This entry records a search for the biaxial strain in the (100) plane that brings the minimum optical phonon frequency of Zr2CN (P4/mmm) to 194.39 cm⁻¹, with a tolerance of 0.80 cm⁻¹. Each run uses PET-MAD-S 1.6 in UPET. The settings open to calculation are limited to -1.5, 0, +1.5 and +3 %.

The search begins at 0 %, which gives 189.62 cm⁻¹. The value is below the target. One run alone does not indicate the direction, so a second is made at +3 %, giving 178.51 cm⁻¹. A straight line through the last two runs reaches the target at about -1.3 %. The nearest available setting is -1.5 %, which gives 194.12 cm⁻¹. This meets the target within the tolerance, so the search is complete after three runs.